**Finding the pressure that gives Bi (R-3m) the wanted mean nearest-neighbour distance**

At which pressure does Bi (R-3m) have a mean nearest-neighbour distance of 3.0604 Å? We accept a deviation of 0.0020 Å. The calculations use PBE in VASP 6.6.1. Only the settings 0, 1.5, 3, 4.5 and 6 GPa can be used for the runs.

Run 1 is at 0 GPa. We get 3.1080 Å. With 1.5 GPa we get 3.0953 Å. We chose this setting because the last value was too high and pressure usually brings the atoms closer together. A linear estimate from the last two runs gives about 5.6 GPa. The nearest setting available is 6 GPa. There we get 3.0591 Å. This is within the tolerance, so the search ends.